Which of the 11 crystals that contain tin reaches a Debye temperature of 170.95 K, within 10.00 K? The candidates are calculated in turn with PET-OMat-S, using UPET. For each candidate, the mean nearest-neighbour distance has already been calculated. These values are collected in the following table.

```
candidate,mean nearest-neighbour distance (Å)
ZnSnTe2 (R-3m),2.99
Si2Ge3Sn3 (Fmm2),2.54
Na2FeSnS4 (I-42m),2.44
NiSnP2O8 (C2/m),1.62
Ag2WSnO6 (R-3),2.06
Co3W3Si2GeSn (Pm),2.35
CdSnPbSe3 (Cm),2.91
Ga2SnTe (I-42d),2.70
LaYRh6Sn4 (P6/mmm),2.77
Cd2SnTe2Se (P-3m1),3.01
ZnCuAgSnSe4 (P1),2.50
```

The choice is guided by earlier results for crystals that contain tin, which show that those with a larger mean nearest-neighbour distance mostly have a lower Debye temperature.

1. We begin with Si2Ge3Sn3, which gives 291.62 K.
2. The result exceeds the target. The next candidate therefore has a larger mean nearest-neighbour distance: ZnSnTe2 (2.99 Å), which gives 167.58 K.

This crystal is therefore the one that was sought, and the search ends here.